For In2Se3 (R-3m), the biaxial strain in the (0001) plane that gives a volume per atom of 25.10 Å³ within 0.05 Å³ is determined with PBE+D3(BJ), using GPAW. Only the settings -1.5, 0, +1.5 and +3 % are available for runs.

The initial calculation is performed at 0 % and yields 24.77 Å³. Because stretching a crystal usually gives it more volume, and the value so far is too low, the search was moved to +3 %. A value of 25.42 Å³ was found. From a straight line through the two most recent results, the target is expected near +1.5 %. At +1.5 %, the closest available setting, 25.11 Å³ is obtained. This lies within the tolerance of the target, and the search is stopped here.

All runs are reported below in the sequence in which they were performed.

```
strain (%)  volume per atom (Å³)
0                          24.77
3                          25.42
1.5                        25.11
```